# Identification of a crystal with a specified transverse speed of sound among crystals that contain antimony

r2SCAN calculations in VASP 6.6.1 are used to identify, among 9 crystals that contain antimony, a crystal whose transverse speed of sound equals 3.05 km/s within 0.03 km/s. One candidate is calculated at a time. Values of the volume per atom from earlier calculations are given below for all candidates.

```
candidate              volume per atom (Å³)
In4SbAsP2 (Pmm2)                      28.62
Al3GaSbAs3 (Pm)                       24.36
AlInSbP (P3m1)                        27.50
Al3BiSbAs (P3m1)                      28.02
ScPtSb (half-Heusler)                 21.40
AlIn2Sb3 (I-4m2)                      33.20
InBSbP (R3m)                          21.92
SnSb (rock salt)                      28.84
AlGa3SbAs3 (R3m)                      24.29
```

For crystals that contain antimony, it is known from earlier results that the transverse speed of sound is mostly lower where the volume per atom is larger. This relation is applied when candidates are chosen.

AlInSbP is calculated first and gives 2.69 km/s. A smaller volume per atom is sought next because the value is too low, and AlGa3SbAs3, with a volume per atom of 24.29 Å³, gives 2.92 km/s. Linear estimation based on the last two results indicates a volume per atom of roughly 22.48 Å³. The candidate nearest to this, InBSbP at 21.92 Å³, results in 3.06 km/s. This result is within the tolerance, so this crystal was identified as the one sought.